Our target is an in-plane stress of 3.921 GPa for YSe (rock salt), within 0.400 GPa. We vary the biaxial strain in the (001) plane and calculate each setting with PBE in Quantum ESPRESSO. At present the workflow accepts just the settings -2, -1, +1 and +2 %.

The first result is -2.291 GPa, at -1 %. The current value is too low, and more stretching needs more tensile stress. The next run therefore uses +1 % and returns 1.977 GPa.

Drawing a straight line through the last two results, we expect the target at about +1.9 %. The closest setting we can use is +2 %, which gives 3.704 GPa. This is within the tolerance, so the search ends.